### Strain along [0001] under uniaxial stress as a handle on the mean nearest-neighbour distance of AlBAs2 (R3m)

The goal is a mean nearest-neighbour distance of 2.1696 Å, within 0.0020 Å, for AlBAs2 (R3m). The setting to adjust is the strain along [0001] under uniaxial stress, and each run uses LDA in VASP. Runs can only be set up at the following settings: -1.5, 0, +1.5 and +3 %.

The search begins at 0 %, which gives 2.1660 Å. So far the result is too low, and it is known that stretching a crystal usually moves its atoms apart. The search therefore continues with +3 % and obtains 2.1851 Å. Between 0 % and +3 % the target must be crossed, so we run at +1.5 % and obtain 2.1753 Å. The search ends without a match. The settings 0 % and +1.5 % are next to each other among those available, and 2.1696 Å falls between their results, but neither result is within the tolerance. The nearest is 0 % at 2.1660 Å, and a linear interpolation puts the target at roughly +0.6 %.